In this example we search 11 crystals of three elements for a formation energy of −2.1902 eV/atom, allowing 0.0900 eV/atom, and we calculate the formation energy of one candidate at a time with PBEsol in VASP.

Each candidate's mean nearest-neighbour distance is already available from earlier calculations, and the table below sets these values out.

| candidate | structure | mean nearest-neighbour distance (Å) |
|---|---|---|
| W3MoO12 | Pmmm | 1.90 |
| Ag3SiP7 | P2_1/m | 2.27 |
| CaGeN2 | I-42d | 2.00 |
| ZnSn2O5 | Cmcm | 2.02 |
| FeCo2Pd2 | C2/m | 2.48 |
| VGe2B | R3m | 2.27 |
| AuPtSn8 | C222 | 2.80 |
| Co3Ir5Mo8 | Fmm2 | 2.64 |
| Sr2AuC | Cmcm | 2.68 |
| AlSi2O6 | C222 | 1.63 |
| Ga2NiAu | P3m1 | 2.55 |

Since earlier results for crystals of three elements mostly pair a larger mean nearest-neighbour distance with a higher formation energy, we can use the mean nearest-neighbour distance to steer the search among these candidates.

Our first choice is Ag3SiP7, for which we obtain −0.0677 eV/atom. As the last result is too high, we pick W3MoO12, whose mean nearest-neighbour distance of 1.90 Å is smaller, and find −2.1272 eV/atom. Since this is within the tolerance of the target, this crystal is the one we were looking for.